The question is which thickness of a film with (010) faces gives CaF2 (Pnma) an electron affinity of 1.569 eV, with a tolerance of 0.010 eV. PBEsol calculations in the unnamed code settle it. Only the settings 3.6, 5.3, 7.1 and 8.9 Å are available for calculation, and no values in between can be run.

At 7.1 Å, the first calculation gives 1.204 eV. That lies below the target. To find the direction, a second run is made at 5.3 Å, and it gives 1.540 eV. That moved toward the target without reaching it, so the search goes on to 3.6 Å, which gives 1.567 eV. Since the result is within the tolerance, the search ends.